To find the pressure that brings the lattice parameter c of TiSi2O6 (C222) to 5.799 Å within 0.003 Å, runs with PBEsol in GPAW are made at several settings. Runs could be performed at 0, 2, 4 and 6 GPa and at no other settings.

The search begins at 0 GPa, which gives 5.842 Å. The value so far was too high. Since pressure usually shortens the lattice parameters, the next run moved to 4 GPa, which gave 5.800 Å. The result falls within the tolerance, which concluded the search.